### The density of BaSnO3 (R-3) as a function of pressure

We want to find the pressure at which BaSnO3 (R-3) has a density of 6.5 g/cm³, to within 0.1 g/cm³. The calculations use mBEEF in VASP 6.6.1. Keep in mind that the runs are limited to 0, 5, 10, 15 and 20 GPa.

The first run, at 0 GPa, gives 6.2 g/cm³. So far the result is too low. We know that pressure raises the density. That points us to 5 GPa, and this run gives 6.5 g/cm³. That is within the tolerance, so the search ends here after two runs.